# Biaxial strain in the (0001) plane as a means of setting the strain normal to the plane of InGaZnO4 (R3m)

At which biaxial strain in the (0001) plane does the strain normal to the plane of InGaZnO4 (R3m) reach -1.43 %, within 0.10 %? This was determined by PBE calculations in the unnamed plane-wave code. Results can be obtained at -1.5, -0.75, +0.75 and +1.5 %, but not at intermediate or further settings.

A first calculation at -0.75 % gives a value of 0.70 %.

The result up to this point is too high. Given that a crystal that is stretched in a plane usually gets thinner across it, the setting +0.75 % is taken next, and it gives -0.71 %.

Fitting a straight line to the two most recent points suggests about +1.52 %. The closest setting that can be used is +1.5 %, where the result is -1.42 %.

The result is within the tolerance, so no further runs are needed. The search required three runs in total.